Mean nearest-neighbour distance of CaGa2 (P6_3/mmc) as a function of pressure

The pressure at which the mean nearest-neighbour distance of CaGa2 (P6_3/mmc) equals 2.783 Å, to within 0.002 Å, is found by calculations in GPAW 26.7.0 with PBE. Runs can be carried out at 0, 0.5, 1 and 2 GPa and at no other setting.

The search begins at 0 GPa, where the value is 2.799 Å. The last result is too high, and pressure usually brings the atoms closer together. Accordingly, 1 GPa is tried next. It yields 2.783 Å. The result lies within the tolerance, and the search stops here, after two runs.